**Crystals that contain sodium: identification of a crystal with a specified density of states near the Fermi level**

Among 10 crystals that contain sodium, a crystal with a density of states near the Fermi level of 0.51 states/eV per atom, within 0.01 states/eV per atom, was sought. The density of states near the Fermi level was calculated for one candidate at a time with PW91 in FLEUR MaX-R8.1. Atomic positions and cell parameters were taken from earlier relaxations with PBE. Each candidate is listed below with its mean atomic mass, which was available before the search.

| candidate | structure | mean atomic mass (u) |
|---|---|---|
| Na6GeO | P-6m2 | 28.32 |
| NaScInHg | P4/nmm | 95.84 |
| NaHg2 | P6/mmm | 141.39 |
| NaTiS2 | R-3m | 33.74 |
| NaNbO2 | P3m1 | 36.97 |
| NaNbO2 | R-3m | 36.97 |
| Na6CO | P-6m2 | 20.74 |
| NaGdGa6 | P4/mmm | 74.82 |
| KNaInHg | P4/nmm | 94.37 |
| NaSrInHg | P4/nmm | 106.50 |

For crystals that contain sodium, earlier results indicate that the density of states near the Fermi level tends to be higher when the mean atomic mass is higher. This was used to select the next candidate. The first candidate is KNaInHg, with a density of states near the Fermi level of 0.58 states/eV per atom. The value lies above the target. NaGdGa6, whose mean atomic mass is lower at 74.82 u, was calculated next and gives 0.51 states/eV per atom. With this result within the tolerance, the search is complete. It required two runs.